We search 11 crystals of space group P4/mmm that contain sulfur for a volume per atom of 29.6 Å³, within 0.3 Å³, calculating one candidate at a time with MACE-MPA-0 in MACE 0.3.16. Our starting point is the mean atomic mass of each candidate, listed below.

| candidate | mean atomic mass (u) |
|---|---|
| Pb6TeSe2S3 | 135.4 |
| CdPbS2 | 95.9 |
| KLaHf2S6 | 72.7 |
| Na5CoSO2 | 26.4 |
| VCuSO2 | 35.7 |
| SrRuSO2 | 50.5 |
| ScMn2CuS4 | 43.3 |
| CaYPS | 48.0 |
| BaTiS2O | 53.1 |
| MgPbS2 | 73.9 |
| SnPbSO2 | 78.0 |

For crystals of space group P4/mmm that contain sulfur, earlier results link a higher mean atomic mass to a larger volume per atom in most cases. We let this steer the search.

For CaYPS, our first candidate, the volume per atom is 23.1 Å³.

Since the value lies below the target, we move to a higher mean atomic mass and take CdPbS2, at 95.9 u. It yields 24.1 Å³.

We need a higher value, so we choose Pb6TeSe2S3, with a higher mean atomic mass of 135.4 u. Its result is 29.8 Å³.

Pb6TeSe2S3 meets the target with 29.8 Å³, after three runs.